### Adjustment of biaxial strain in the (100) plane to obtain a given volume per atom in CrP (Pnma)

This section determines the biaxial strain in the (100) plane at which the volume per atom of CrP (Pnma) reaches 12.20 Å³, within 0.03 Å³. The question is answered by calculations with RPBE in SIESTA 5.4.2. For this purpose, computations are limited to the values -4.5, -3, -1.5 and 0 %.

The starting point is 0 %, which gives 12.41 Å³. The result so far is too high. The relation that stretching a crystal usually gives it more volume determines the side on which the search continues, and the calculation at -3 % yields 11.96 Å³.

Drawing a straight line through the two most recent runs gives an estimate of about -1.4 %. Of the available settings, -1.5 % lies nearest, and the run there gives 12.18 Å³. This value lies within the tolerance, and the search concludes.